**The band gap of crystals of space group P2_1/c: selecting a candidate with a desired value**

Among 10 crystals of space group P2_1/c, a crystal is sought with a band gap of 1.570 eV, within a tolerance of 0.100 eV. The band gap of each candidate is calculated in turn with HSE06, using VASP 6.6.1. The geometries were not optimised in this step, having previously been relaxed with PBE+D3(BJ).

The mean atomic mass of each candidate, already known, is listed in the following table.

```
candidate,mean atomic mass (u)
SiSe2,62
AsCl5,42
As2Se3,77
SiS2,31
As2S3,49
P2Se3,60
NaBH4O4,10
CuTe2Cl,89
TaCl5,60
PCl5,35
```

For crystals of space group P2_1/c, earlier results suggest that a higher mean atomic mass usually accompanies a smaller band gap, and the candidates are chosen with this in mind. The first candidate is AsCl5, for which the band gap comes out as 2.750 eV. This result is too high, so a crystal with a higher mean atomic mass is taken next: P2Se3, with a mean atomic mass of 60 u. It gives 2.151 eV. Drawing a straight line through the two most recent results, the target corresponds to a mean atomic mass of approximately 77 u. The closest remaining candidate is As2Se3, at 77 u, which gives 1.507 eV. This crystal thus satisfies the criterion, and the search ends here.